The task is to find the biaxial strain in the (001) plane at which NaZnSb (P4/nmm) has a basal-plane product of resistivity and mean free path of 59.7 ×10⁻¹⁶ Ω m², within 1.0 ×10⁻¹⁶ Ω m². For this, calculations are made with PBEsol in the unnamed code. The choice of settings is limited, since a run can be set up only at -2, -1, 0, +1 and +2 %.

To begin with, a calculation is made at -2 %. It gives 74.8 ×10⁻¹⁶ Ω m². The search was started at an extreme setting, and the result came out too high. Only one direction is left open. With 0 %, the next run yields 60.2 ×10⁻¹⁶ Ω m². The target is reached at 0 % with 60.2 ×10⁻¹⁶ Ω m², and no further runs are needed.